Among 9 crystals of space group R-3m, one is sought whose effective electron mass equals 0.237 mₑ to within 0.008 mₑ. Calculations with PBEsol in CP2K are made for a single candidate at a time. Prior to these calculations, all structures had been relaxed using r2SCAN.

The candidates and their minimum direct gap, as obtained in earlier calculations, are tabulated below.

| candidate | minimum direct gap (eV) |
|---|---|
| Sc4InN5 | 1.33 |
| NaAuBr2 | 0.74 |
| HfGeO4 | 2.08 |
| Sr3Nb2O8 | 4.19 |
| Sr3Ta2O8 | 4.02 |
| Ge3Sn3N8 | 0.59 |
| LiAuBr2 | 1.00 |
| HfTiO4 | 1.83 |
| HfSnO4 | 2.79 |

Previous results show a tendency, within crystals of space group R-3m, for a larger minimum direct gap to go with a larger effective electron mass. This informs the order in which candidates are examined.

The search starts with HfGeO4, which gives 0.367 mₑ.

Since the result is above the target, Sc4InN5 is chosen next for its smaller minimum direct gap of 1.33 eV. Its result is 0.370 mₑ.

Contrary to expectation, Sc4InN5 takes the value further from the target, which shows that the minimum direct gap does not determine everything. The search goes on. Since the result is above the target, Ge3Sn3N8 is chosen next for its smaller minimum direct gap of 0.59 eV. Its result is 0.133 mₑ.

Drawing a straight line through the two latest results gives a minimum direct gap of about 0.91 eV. LiAuBr2, with 1.00 eV, is the nearest of those remaining and gives 0.233 mₑ.

This is the crystal that was sought, and the search ends here.